## How we set the lattice parameter b of CaGa4O7 (C2/c) by changing the share of Ga replaced by Al

We used CP2K 2026.2 with PBE to work out which share of Ga replaced by Al gave CaGa4O7 (C2/c) a lattice parameter b of 9.160 Å, allowing 0.010 Å either way. Only the settings 0, 25, 50, 87.5 and 100 % are admissible for the calculations.

We started at 50 % and got 9.117 Å. The value was below the target, but a single point did not show the direction, so we tried 0 % next and got 9.273 Å. We drew a straight line through the last two points, which hit the target near 36 %. We ran at 25 %, the closest setting we had, and got 9.190 Å. So the search ended without a setting that hit 9.160 Å. The results for 25 % and 50 % sat on either side of it, and no setting lay between those two. Neither was within the tolerance. The nearer was 25 %, giving 9.190 Å. By linear interpolation the target would have been reached at about 35 %.